Among 8 crystals that contain caesium, I wanted to find one with a minimum direct gap of 4.4 eV, allowing 0.3 eV. Rather than calculating all of them, I computed the minimum direct gap with HSE06@PBE in GPAW 26.7.0 for one candidate after another. Before these calculations, I relaxed the structures with a different method, PBE.

I list here the mean atomic mass of the candidates, a quantity already available for all of them.

```
candidate                  mean atomic mass (u)
CsRbMg2Cl6 (P-6m2)                           48
Cs2PdC2 (P-3m1)                              79
CsRbGeF6 (F-43m)                             45
Cs2Pb2I3F3 (Pmm2)                           112
CsRbLi4I6 (C2/m)                             84
CsAu3AsCl (P3m1)                            139
Cs2RbYF6 (Fm-3m)                             55
CsSnI3 (cubic perovskite)                   126
```

Among crystals that contain caesium, a higher mean atomic mass has mostly gone together with a smaller minimum direct gap in earlier results, and I let this guide my choice.

The search starts with CsSnI3. Its minimum direct gap is 1.0 eV.

As the value is too low, I went on to CsRbLi4I6, whose mean atomic mass of 84 u is lower. The calculation gives 4.5 eV.

I thus arrive at CsRbLi4I6, whose value of 4.5 eV meets the target of 4.4 eV.